The question here is the pressure at which La2SO2 (P-3m1) attains a lattice parameter a of 4.028 Å, within 0.004 Å, and it is answered by calculations with PBE in CP2K. Runs could be performed at 0, 2, 4, 6 and 8 GPa and at no other settings.

The search begins at 0 GPa, which gives 4.082 Å. Here the value was too high, and pressure usually shortens the lattice parameters. The next setting chosen on that basis was 2 GPa, giving 4.057 Å. A straight line through the last two runs reaches the target at about 4.3 GPa. The nearest available setting is 4 GPa, which gives 4.035 Å. Further along, at 8 GPa, the value becomes 3.995 Å, the previous step having been too short. Since the results at 4 GPa and 8 GPa bracket the target, 6 GPa, which lies between them, comes next and gives 4.014 Å. For the neighbouring settings 4 GPa and 6 GPa, the results fall on either side of 4.028 Å and both lie outside the tolerance. 4 GPa is the closer, with 4.035 Å. A straight line between the two results meets the target at about 4.7 GPa.

The runs described above are collected in the table below, in the order in which they were carried out.

```
pressure (GPa),a (Å)
0,4.082
2,4.057
4,4.035
8,3.995
6,4.014
```